**Tuning the density of Sn4TeSeS2 (Pm) through the pressure**

This part of the report searches for the pressure that gives Sn4TeSeS2 (Pm) a density of 6.405 g/cm³, within 0.040 g/cm³, based on calculations with LDA in VASP 6.6.1. Only the settings 0, 1.5, 3 and 6 GPa were available for the runs.

The search begins at 0 GPa, where the result is 6.016 g/cm³. It is known that pressure raises the density. As the current value was too low, this pointed towards 1.5 GPa, and that run returned 6.231 g/cm³. A straight line through the last two runs reaches the target at about 2.7 GPa, so the next run was made at the nearest available setting, 3 GPa, which gives 6.414 g/cm³. With 6.414 g/cm³ at 3 GPa, the target of 6.405 g/cm³ is met, and the search was completed in three runs.